This entry determines the pressure at which WSiO5 (I4mm) attains a lattice parameter a of 4.914 Å, within a tolerance of 0.003 Å. The calculations use PET-OMat-S and were run in UPET. The available settings are restricted to 0, 5, 10, 15 and 20 GPa, and no intermediate values can be computed.

The initial run is made at 0 GPa. It gives 4.977 Å.

At this stage the result is too high. It is known that pressure usually shortens the lattice parameters, and the search therefore moves to 10 GPa, where the value is 4.938 Å.

A straight line through the last two runs reaches the target at about 16.2 GPa. The nearest available setting is 15 GPa, which gives 4.921 Å.

Since the last result approached the target without reaching it, the setting is moved further on, to 20 GPa, yielding 4.913 Å.

It agrees with the target of 4.914 Å within the tolerance, which concludes the search.